The aim was to find, among 9 crystals with the zinc-blende structure, a crystal with a density of 6.24 g/cm³ within 0.20 g/cm³. Calculations used LDA in VASP 6.6.1, one candidate after another.

The table lists the mean atomic mass of each candidate, which was already known.

```
candidate,mean atomic mass (u)
CaO,28
AlP,29
HgSe,140
InBi,162
YTl,147
KF,29
LaTe,133
SnSe,99
PbO,112
```

For crystals with the zinc-blende structure, earlier results show that the density is mostly higher where the mean atomic mass is higher. The search made use of this. InBi was calculated first. It gives 7.31 g/cm³. To lower the result, we chose LaTe, whose mean atomic mass is lower (133 u). This gives 5.00 g/cm³. A straight line through the last two results puts the target at a mean atomic mass of about 149 u. Of the remaining candidates, YTl comes nearest (147 u). It gives 6.31 g/cm³. The result lies within the tolerance. This crystal is the one sought for a target of 6.24 g/cm³, found after three runs.